Calculations with WC in SIESTA are used to find out at which share of As replaced by Sb the mean nearest-neighbour distance of Al5As4P (Imm2) equals 2.4459 Å, within 0.0040 Å. Only the following settings are available for runs: 0, 25, 50, 75 and 100 %.

The run at 50 % comes first and gives 2.4813 Å.

Too high, but a single point says nothing about the slope. We therefore run at 0 %, which gives 2.4338 Å.

The target lies between the results at 0 % and 50 %, so we try 25 %, which lies between them. It gives 2.4561 Å.

Between 0 % and 25 %, which are adjacent settings, the result crosses the target of 2.4459 Å. Neither of them is within the tolerance, however. Of the two, 25 % comes closest with 2.4561 Å. Drawing a straight line between the two results, we would expect the target at about 14 %.